**Selecting from crystals of three elements by longitudinal speed of sound**

We look among 10 crystals of three elements for one with a longitudinal speed of sound of 4.2 km/s, within 0.1 km/s. The longitudinal speed of sound is calculated for one candidate at a time, with SevenNet-l3i5 in SevenNet 0.13.0.

The known mean atomic masses of the candidates are as follows.

| candidate | structure | mean atomic mass (u) |
|---|---|---|
| TiTaAl4 | Amm2 | 56 |
| Ga2InP3 | P6_3mc | 58 |
| TaFeSb | half-Heusler | 120 |
| TaNbP2 | Pmma | 84 |
| Zn3PbS4 | Pm-3m | 66 |
| Hf3TiC4 | R-3m | 79 |
| Sc3ZnO | Pm-3m | 43 |
| TiMoN2 | Pmm2 | 43 |
| Hg2SeS | P3m1 | 128 |
| VW4N5 | I4/m | 86 |

This trend holds for crystals of three elements in earlier results: a higher mean atomic mass mostly means a lower longitudinal speed of sound. It guides the next choice.

For TiTaAl4, the first candidate, the longitudinal speed of sound is 5.6 km/s. This is too high, so a crystal with a higher mean atomic mass is next: VW4N5, with 86 u. It gives 5.0 km/s. The last two results suggest, by a linear estimate, a mean atomic mass of about 126 u. Hg2SeS is closest among those left, at 128 u. It yields 2.9 km/s. Below the target, the search moves to a lower mean atomic mass and takes TaFeSb (120 u). This gives 4.8 km/s. The search found no matching crystal. Judging by the results and the guiding rule, the wanted mean atomic mass lies between 120 u and 128 u. The untried candidates all fall outside these limits. Of the computed crystals, TaFeSb came nearest, at 4.8 km/s.